The goal is the biaxial strain in the plane normal to [001] that brings the pressure of ZnSiP2 (chalcopyrite) to 3.73 GPa, within 0.20 GPa. We calculate with PBE in the unnamed code. A run is possible at -3.69, -2.84, -2.41 and +0.54 %, and at no setting in between or beyond.

A first run at +0.54 % returns -0.48 GPa. Because the value is too low and stretching a crystal lowers the pressure in it, the search chooses -2.41 % next. That run returns 2.37 GPa. A straight line through the last two runs reaches the target at about -3.82 %. The nearest available setting is -3.69 %, which gives 3.82 GPa. With this result inside the tolerance, the search is complete.